Finding a given shear modulus among crystals that contain phosphorus

Which of 11 crystals that contain phosphorus comes to a shear modulus of 39.32 GPa, give or take 0.60 GPa? To find out, PET-MAD-S 1.6 calculations in UPET are run for one candidate at a time. Values of the formation energy from earlier calculations are available for all candidates and are shown below.

```
candidate     structure  formation energy (eV/atom)
AlGa4P5           I-4m2                      -0.565
In5Sb3PN            R3m                      -0.006
AlGaSbP            Pmm2                      -0.358
NbP              I4_1md                      -1.107
Al4Sb2AsP         P-42m                      -0.410
Al3Ga3As2P4          Cm                      -0.591
Al3Ga2As3P2         R3m                      -0.577
AlGa2AsP2            Cm                      -0.557
Al2Ga4Sb2PN3         Pm                      -0.294
Al2GaAs2P            P1                      -0.585
Al5InAs5P            Pm                      -0.577
```

Within crystals that contain phosphorus, previous results suggest that a higher formation energy usually comes with a lower shear modulus, so the formation energy serves as a guide.

1. The search opens with AlGa4P5, for which the result is 48.71 GPa.
2. Since the result lies above the target, the next candidate should have a higher formation energy. The crystal Al4Sb2AsP, with -0.410 eV/atom, gives 34.26 GPa.
3. Following a straight line through the last two results, the target should lie at a formation energy of about -0.464 eV/atom. The nearest candidate still available is AlGa2AsP2, with -0.557 eV/atom, and it gives 45.43 GPa.

After three runs, the closest result remains that of Al4Sb2AsP, at 34.26 GPa. The search rule and the values obtained so far indicate that the wanted crystal has a formation energy between -0.557 eV/atom and -0.410 eV/atom, and as no untried candidate lies in that range, the search ends without a match.